The task is to find the pressure at which ZnCdSeS (P3m1) has a minimum direct gap of 0.705 eV, within 0.009 eV, using PW91 in FLEUR. The crystal structures come from an earlier relaxation with PBEsol. Calculations are available only at 0, 2, 4 and 6 GPa.

A first run at 0 GPa yields 0.681 eV.

Too low at the end of the range: the first run leaves only one side to search. Running 4 GPa next gives 0.764 eV.

By a straight line through the last two points the target lies at about 1.2 GPa. The run at 2 GPa, nearest to it, gives 0.725 eV.

No setting meets the target of 0.705 eV. It lies between the results for 0 GPa and 2 GPa, and the closer of these is 2 GPa with 0.725 eV. Linear interpolation places the target near 1.1 GPa.